Goal: among 12 crystals that contain cadmium, one with a basal-plane product of resistivity and mean free path of 10.5 ×10⁻¹⁶ Ω m², within 0.2 ×10⁻¹⁶ Ω m². I run r2SCAN in the unnamed plane-wave code on the candidates one after the other. Here is the volume per atom of each candidate, as known from earlier work:

<table>
<tr><th>candidate</th><th>structure</th><th>volume per atom (Å³)</th></tr>
<tr><td>Zn2CdCu</td><td>P4/mmm</td><td>14.94</td></tr>
<tr><td>NaCdSi</td><td>P4/nmm</td><td>22.98</td></tr>
<tr><td>CdPd</td><td>WC type</td><td>17.26</td></tr>
<tr><td>La2CdCu</td><td>P4/mmm</td><td>27.07</td></tr>
<tr><td>LaCd2Ge2</td><td>P-3m1</td><td>25.04</td></tr>
<tr><td>InCd2N</td><td>R-3m</td><td>18.78</td></tr>
<tr><td>CdSi2</td><td>CdI2 type</td><td>19.90</td></tr>
<tr><td>SrCdSi</td><td>P-6m2</td><td>27.07</td></tr>
<tr><td>CdAg2</td><td>R-3m</td><td>18.29</td></tr>
<tr><td>TiCd</td><td>P4/nmm</td><td>18.74</td></tr>
<tr><td>CdPt</td><td>P4/mmm</td><td>17.01</td></tr>
<tr><td>HfCd3</td><td>I4/mmm</td><td>20.98</td></tr>
</table>

For crystals that contain cadmium, earlier results suggest that when the volume per atom is larger, the basal-plane product of resistivity and mean free path is mostly larger as well. That guides my next pick. I started with CdPd and got 9.8 ×10⁻¹⁶ Ω m². The result is below the target, so I picked CdAg2, with a larger volume per atom of 18.29 Å³. Result: 10.3 ×10⁻¹⁶ Ω m². That matches 10.5 ×10⁻¹⁶ Ω m² within tolerance, so I have my crystal.